Our target is an elastic constant C44 of 126.7 GPa, with a tolerance of 7.0 GPa, somewhere among 14 crystals that contain nitrogen. We calculate the candidates one by one with PET-MAD-S 1.6 in UPET.

For each candidate, the volume per atom is already available from earlier calculations. The values are as follows.

```
candidate  structure  volume per atom (Å³)
Ca3NF3         Pm-3m                15.708
AlGaIn2N4       P3m1                13.165
YNbSeN2        P-6m2                15.665
Al5InN6       P4/mmm                 9.158
Ta2Nb3VN6       P3m1                10.495
Nb2VCN2         P3m1                10.362
InAlN2        P4/mmm                10.626
Zr2TaC2N      I4/mmm                12.174
CaAg2IN       P4/mmm                20.423
InN        rock salt                12.591
Zr3WMo2N6       P3m1                11.226
ZrMoN2         P-3m1                11.263
YGa2InN4        P3m1                14.080
BaSrBrN          R3m                26.917
```

Earlier results for crystals that contain nitrogen show that those with a larger volume per atom mostly have a lower elastic constant C44. This guides which candidate to try next. For the first candidate, YGa2InN4, the calculation gives 13.6 GPa. Too low, so we choose a smaller volume per atom. The next candidate is Al5InN6 (9.158 Å³), which gives 232.1 GPa. A linear estimate based on the last two results points to a volume per atom of about 11.532 Å³. The nearest candidate still available is ZrMoN2, with 11.263 Å³. It gives 201.2 GPa. Since the value is too high, we pick AlGaIn2N4, whose volume per atom is larger at 13.165 Å³. The calculation gives 62.7 GPa. Drawing a straight line through the last two results, we expect the target near a volume per atom of 12.286 Å³. The closest remaining candidate is Zr2TaC2N at 12.174 Å³, which gives 122.8 GPa. Its result is within the tolerance, so the search stops here with this crystal as the answer.